Which of 14 crystals of four elements has a bulk modulus of 141.67 GPa, to within 9.00 GPa, is determined by calculating one candidate after another with optB88-vdW in CP2K 2026.2. The following table lists the volume per atom of the candidates as determined in earlier calculations.

| candidate | structure | volume per atom (Å³) |
|---|---|---|
| Ca6BiSbN2 | Fm-3m | 23.33 |
| SnPbTeS | P4/mmm | 31.52 |
| Ag2AsPN4 | I-4 | 12.33 |
| CsRbICl | P4mm | 47.45 |
| HfTiCN | P4/mmm | 10.96 |
| GaInAsN | P3m1 | 20.06 |
| ZrHfCN | P3m1 | 12.30 |
| ZrWTe2S2 | P-6m2 | 23.48 |
| Pb4TeSeS2 | Pm | 31.97 |
| AlGaInSb3 | P3m1 | 32.61 |
| AlGa3Sb3P | R3m | 27.81 |
| AlGa2As2P | I-4m2 | 22.87 |
| CsGeI2Br | Pmmm | 40.06 |
| AlInAsP | P3m1 | 25.00 |

For crystals of four elements, a larger volume per atom has been found in earlier results to go mostly with a lower bulk modulus, and the selection was guided accordingly.

The first candidate is Pb4TeSeS2, for which a bulk modulus of 32.00 GPa is obtained.

This result is too low, so a crystal with a smaller volume per atom is taken next: GaInAsN, with a volume per atom of 20.06 Å³. It gives 66.15 GPa.

As the value falls short of the target, a candidate with a smaller volume per atom is chosen, namely HfTiCN (10.96 Å³), which yields 259.89 GPa.

A linear estimate from the two most recent results points to a volume per atom of about 16.51 Å³. The nearest remaining candidate is Ag2AsPN4, with 12.33 Å³, for which 144.31 GPa is obtained.

As this value lies within the tolerance of the target, the search among the crystals was concluded with this candidate.